## Finding the right pressure for a target maximum zone-centre phonon frequency without LO shift in P (R-3m)

My question here is simple: what pressure brings the maximum zone-centre phonon frequency without LO shift of P (R-3m) to 629.4 cm⁻¹, give or take 0.5 cm⁻¹? To find out, I ran HSE06+D3 calculations in VASP. Only the following settings could be computed: 0, 2, 4 and 6 GPa.

My first run, at 0 GPa, gives 633.3 cm⁻¹.

At the edge of the available range, the first setting gives a value above the target. The search is thus restricted to one side. Setting 2 GPa is tried next and yields 629.6 cm⁻¹.

This is within the tolerance, so the search is over.